A Debye temperature of 209.3 K, to within 30.0 K, is sought among 9 crystals of two elements. Each candidate in turn is calculated with PBE in the unnamed plane-wave code.

For each candidate, the mean nearest-neighbour distance is already known from previous calculations and is tabulated below.

```json
[
  {"candidate": "V2W", "structure": "cubic Laves", "mean nearest-neighbour distance (Å)": 2.62},
  {"candidate": "Ge5C3", "structure": "P-43m", "mean nearest-neighbour distance (Å)": 2.10},
  {"candidate": "CdTe", "structure": "wurtzite", "mean nearest-neighbour distance (Å)": 2.87},
  {"candidate": "VN", "structure": "WC type", "mean nearest-neighbour distance (Å)": 2.06},
  {"candidate": "Mo3Ge", "structure": "Pm-3n", "mean nearest-neighbour distance (Å)": 2.55},
  {"candidate": "GeO2", "structure": "P3_121", "mean nearest-neighbour distance (Å)": 1.77},
  {"candidate": "Ti3Au", "structure": "Cu3Au type", "mean nearest-neighbour distance (Å)": 2.88},
  {"candidate": "YHg", "structure": "CsCl type", "mean nearest-neighbour distance (Å)": 3.23},
  {"candidate": "B6Sb", "structure": "R-3m", "mean nearest-neighbour distance (Å)": 1.82}
]
```

Earlier results for crystals of two elements show that those with a larger mean nearest-neighbour distance mostly have a lower Debye temperature. This trend, which holds for crystals of two elements, guides the choice of candidates. The first candidate is VN, with a Debye temperature of 1031.9 K. Since the result exceeds the target, YHg is chosen next for its larger mean nearest-neighbour distance of 3.23 Å. Its value is 188.9 K. This crystal matches the target within the tolerance and is the one sought.